The task: find the biaxial strain in the (10-10) plane at which Si3Ge (P3m1) has a density of 3.175 g/cm³, to within 0.009 g/cm³. We compute with PET-OMat-S in UPET. Only -2, -1, 0, +1 and +2 % are available as settings for the runs.

A first run at 0 % returns 3.080 g/cm³.

We know that stretching a crystal usually lowers its density. With the current value too low, this points to −2 %, which yields 3.175 g/cm³.

This matches the target 3.175 g/cm³ within the tolerance, so no further run is needed. The search uses two runs.